Target: a maximum zone-centre vibration frequency of 322.1 cm⁻¹ ± 3.0 cm⁻¹ for ZnSe (wurtzite). Parameter varied: share of Zn replaced by Hg. Method: Stillinger-Weber, LAMMPS. Calculations can be carried out at the following settings only: 0, 25, 50, 75 and 100 %.

An initial run at 75 % returns 299.7 cm⁻¹.

The result lies below the target. A single run cannot indicate the direction of change, so a second is made at 25 %, returning 327.2 cm⁻¹.

The target therefore lies between the results at 25 % and 75 %, so the next run is at 50 %, between the two. It gives 313.8 cm⁻¹.

No setting meets the tolerance. The target of 322.1 cm⁻¹ lies between the results for the neighbouring settings 25 % and 50 %, but neither result is close enough. The nearer is 25 %, with 327.2 cm⁻¹. A straight line between the two results reaches the target at about 35 %.